The goal is the pressure at which Zn2CdHgS4 (Cm) has a volume per atom of 21.858 Å³, to within 0.070 Å³. Each run uses Stillinger-Weber in LAMMPS 22 Jul 2025. Only 0, 1.5, 3 and 6 GPa are open to calculation.

At 0 GPa, the result is 22.243 Å³. The value so far is too high. Since pressure lowers the volume per atom, the next setting is 1.5 GPa. It gives 21.860 Å³. This is within the tolerance. The search ends.